# What biaxial strain in the (100) plane gives GaAlN2 (Cm) the minimum direct gap we want?

We want the biaxial strain in the (100) plane at which GaAlN2 (Cm) has a minimum direct gap of 2.97 eV, to within 0.02 eV, and we find it with PBEsol calculations in VASP. Only -0.75, 0, +0.75 and +1.5 % are available as settings for the runs.

To begin with, a run at 0 % gives 2.91 eV. The value is below the target, and it is not yet clear which way the setting should change. At -0.75 % the result is 3.01 eV. The target of 2.97 eV turns out to lie in a gap between two neighbouring settings, -0.75 % and 0 %. Neither result is within the tolerance, so no setting qualifies. The closer one is -0.75 %, with 3.01 eV, and a straight-line estimate between them places the target at about -0.45 %.